Target: a mean nearest-neighbour distance of 2.4006 Å (tolerance 0.0004 Å) for WS2 (P6_3/mmc), adjusted through the strain along [11-20] under uniaxial stress. Method: SevenNet-l3i5+D3(BJ), SevenNet. The computed settings are restricted to -2.25, -1.5, -0.75 and 0 %.

A first run was made at 0 %. It gives 2.4090 Å. The value obtained so far is too high, and stretching a crystal usually moves its atoms apart. The search therefore moved to -1.5 %, where the result is 2.4035 Å. The last two results, connected by a straight line, meet the target at about -2.29 %. At -2.25 %, the closest available setting, the result is 2.4008 Å. The result agrees with the target of 2.4006 Å within the tolerance, so no further runs were made.